**The biaxial strain in the (001) plane at which Rb4Ni3Pd3S8 (C2) reaches a set density**

At which biaxial strain in the (001) plane does the density of Rb4Ni3Pd3S8 (C2) come to 4.019 g/cm³, within 0.008 g/cm³? The search answers this with PBE calculations in the unnamed code. Calculations are available only at -1, 0, +1 and +2 %.

A first calculation at 0 % yields 4.073 g/cm³. A result that is too high calls for a change of setting. The change is chosen because stretching a crystal usually lowers its density. +1 % is taken next. It yields 4.022 g/cm³. This is within the tolerance. The search ends here.